Our goal is a surface energy of 1.172 J/m², within 0.050 J/m², and the candidates are 11 films that contain magnesium. Each is calculated separately with LDA using GPAW 26.7.0. The table below lists, for each candidate, the mean nearest-neighbour distance obtained in earlier calculations.

```json
[
  {"candidate": "LiMg2Sn(010)", "crystal structure": "Cm", "film": "10.0 Å", "mean nearest-neighbour distance (Å)": 2.8976},
  {"candidate": "MgS(10-10)", "crystal structure": "wurtzite", "film": "3.5 Å", "mean nearest-neighbour distance (Å)": 2.3360},
  {"candidate": "MgZnF4(100)", "crystal structure": "Cmmm", "film": "9.7 Å", "mean nearest-neighbour distance (Å)": 1.9384},
  {"candidate": "MgZn2S3(010)", "crystal structure": "Cm", "film": "5.7 Å", "mean nearest-neighbour distance (Å)": 2.2671},
  {"candidate": "MgSiO3(001)", "crystal structure": "Pnma", "film": "9.5 Å", "mean nearest-neighbour distance (Å)": 1.8038},
  {"candidate": "LiMg2Ga(110)", "crystal structure": "Heusler", "film": "4.6 Å", "mean nearest-neighbour distance (Å)": 2.7954},
  {"candidate": "MgSnSeS(11-20)", "crystal structure": "R3m", "film": "7.8 Å", "mean nearest-neighbour distance (Å)": 2.5100},
  {"candidate": "MgZnSe2(11-20)", "crystal structure": "R3m", "film": "8.1 Å", "mean nearest-neighbour distance (Å)": 2.4026},
  {"candidate": "MgGeO3(11-20)", "crystal structure": "R-3", "film": "7.4 Å", "mean nearest-neighbour distance (Å)": 1.8692},
  {"candidate": "MgO(001)", "crystal structure": "rock salt", "film": "6.2 Å", "mean nearest-neighbour distance (Å)": 2.0731},
  {"candidate": "YMgGa(10-10)", "crystal structure": "P-62m", "film": "6.2 Å", "mean nearest-neighbour distance (Å)": 2.7689}
]
```

Since earlier results for films that contain magnesium show that a larger mean nearest-neighbour distance mostly goes with a lower surface energy, the mean nearest-neighbour distance of each candidate serves as a guide in choosing which one to try. For the first candidate, MgS(10-10), the surface energy is found to be 0.549 J/m². Since the value lies below the target, we turn to a crystal with a smaller mean nearest-neighbour distance, namely MgGeO3(11-20) with 1.8692 Å, and obtain 1.752 J/m². From the last two points, a straight line reaches the target at a mean nearest-neighbour distance of about 2.0943 Å. We therefore calculate MgO(001), whose mean nearest-neighbour distance of 2.0731 Å is closest, and obtain 1.157 J/m². With that, the search is over, since this crystal matches the target within the tolerance after three runs.